# Finding the pressure that gives GaBP2 (P-4m2) a chosen c-axis lattice thermal conductivity at 300 K

We want the c-axis lattice thermal conductivity at 300 K of GaBP2 (P-4m2) to come to 65.25 W/(m K), within 0.50 W/(m K), and ask which pressure achieves this. The answer comes from PBEsol calculations in VASP. Only the settings 0, 1.5, 3 and 4.5 GPa are open to calculation, and no values in between can be tried.

Starting at 0 GPa, we find 60.92 W/(m K). An extreme setting was used first, and it produced a value below what we want. The search can only go one way from there. The next run, with 3 GPa, gives 66.73 W/(m K). Since 0 GPa and 3 GPa bracket the target, the next run is at 1.5 GPa, between the two. The result is 64.09 W/(m K). Here the search cannot succeed. The target of 65.25 W/(m K) falls between the results for the adjacent settings 1.5 GPa and 3 GPa, and neither is within the tolerance. The nearer result belongs to 1.5 GPa and is 64.09 W/(m K). A straight-line estimate puts the target at about 2.2 GPa.

For reference, every run from the steps above is collected in the following table, in the order in which it was made.

| pressure (GPa) | c-axis lattice thermal conductivity at 300 K (W/(m K)) |
|---|---|
| 0 | 60.92 |
| 3 | 66.73 |
| 1.5 | 64.09 |